Task: find which of 9 crystals of three elements has a volume per atom of 33.3 Å³, within 0.8 Å³. The volume per atom is calculated for one candidate at a time with PET-MAD-S 1.6 in UPET. The mean atomic mass of each candidate is already known:

| candidate | mean atomic mass (u) |
|---|---|
| CuAgS (Cmcm) | 67.8 |
| Si3SnSe8 (P-4) | 69.6 |
| Sr2IN (R-3m) | 79.0 |
| TiMoC2 (R-3m) | 42.0 |
| YSc4N5 (Immm) | 33.9 |
| SiSn3Pb (R3m) | 118.3 |
| Hf2Mo2C3 (R3m) | 83.6 |
| Si2GeSb4 (P2_1/m) | 88.0 |
| ZnHg2S3 (Imm2) | 93.8 |

Earlier results for crystals of three elements indicate that those with a higher mean atomic mass mostly have a larger volume per atom, and the search uses this.

The first candidate is ZnHg2S3, with a volume per atom of 23.7 Å³.

Next, with a higher mean atomic mass: SiSn3Pb (118.3 u), giving 33.3 Å³.

This crystal is the one sought, and the search ends.